We seek the share of Se replaced by Te at which Cd4Se3S (Pmm2) has a mean nearest-neighbour distance of 2.685 Å, within 0.004 Å. The calculations use PET-OMat-S+D3(BJ) in UPET 0.3.1. Only the following settings can be computed: 0, 33.3, 66.7 and 100 %.

The first run is at 0 %. It gives 2.597 Å.

An extreme setting was tried first. The value there is too low. Only one direction is left open. Setting 33.3 % is run next. It yields 2.623 Å.

The step helped, but not enough. We continue to 66.7 %. This gives 2.654 Å.

Right direction, too small a step. The next run goes further, to 100 %. It returns 2.686 Å.

This matches the target of 2.685 Å within the tolerance. The search ends after four runs.

An interpolation between the runs puts exactly 2.685 Å at about 99.0 %.